The question is which of 10 crystals of four elements has a formation energy of -1.677 eV/atom, to within 0.090 eV/atom. The formation energy is calculated for one candidate at a time with CP2K at the LDA level. From earlier work, the volume per atom is available for each of the candidates, and is collected in the following table.

```
candidate    structure  volume per atom (Å³)
KLaTi2O6         I-42m                 11.43
Al2InAs2N        I-4m2                 18.59
Si5Ge2PbC4          R3                 14.11
ScAlGa2N4           Pm                 11.57
LaIn2BiO6       Pmn2_1                 13.63
AlIn3Cu4O8        C2/m                 12.51
Al3GaAs2P2          Pm                 21.09
GaB3Sb2N2         P3m1                 12.30
Al2In2Sb3As       Amm2                 29.35
Mg2ZnHgO4       P4/mmm                 10.98
```

In earlier results for crystals of four elements, the volumes per atom and formation energies have mostly risen together, a larger volume per atom usually meaning a higher formation energy. The selection follows this pattern.

We begin with Al3GaAs2P2, which gives -0.517 eV/atom. This is too high, so a crystal with a smaller volume per atom is taken next: Si5Ge2PbC4, whose volume per atom is 14.11 Å³. It gives 0.362 eV/atom. That Si5Ge2PbC4 moves the result away from the target indicates that the volume per atom is only a partial guide. The search is continued. As the result exceeds the target, the next candidate should have a smaller volume per atom. Mg2ZnHgO4, with 10.98 Å³, yields -1.728 eV/atom. The target of -1.677 eV/atom is matched to within the tolerance, and the search among the crystals stops here.